To locate the strain along [0001] under uniaxial stress that brings the minimum direct gap of InGaZnO4 (R3m) to 1.25 eV (tolerance 0.01 eV), we carried out a series of PBEsol calculations with VASP. Calculations are available only at the following settings: -3, -1.5, 0, +1.5 and +3 %.

An initial calculation at 0 % yields 1.15 eV.
As the result lies below the target and a single run does not indicate which way to proceed, we tried -3 %, which gives 1.25 eV.
This lies within the tolerance of the target value, and the search therefore stops here.